**The volume per atom of NaCl (rock salt) as a function of biaxial strain in the (110) plane**

The task is to find the biaxial strain in the (110) plane at which NaCl (rock salt) has a volume per atom of 22.11 Å³, to within 0.03 Å³. The calculations use PBEsol in VASP 6.6.1. The calculations can be set up for the following settings and no others: 0, +0.75, +1.5 and +2.25 %.

Starting at 0 % gives 21.89 Å³.

So far the result is too low. We know that stretching a crystal usually gives it more volume. This points to +1.5 % as the next setting, which gives 22.31 Å³.

Fitting a straight line to the last two results puts the target near +0.79 %. The run at +0.75 %, the nearest setting, gives 22.10 Å³.

The value is close enough to the target, so the search ends after three runs.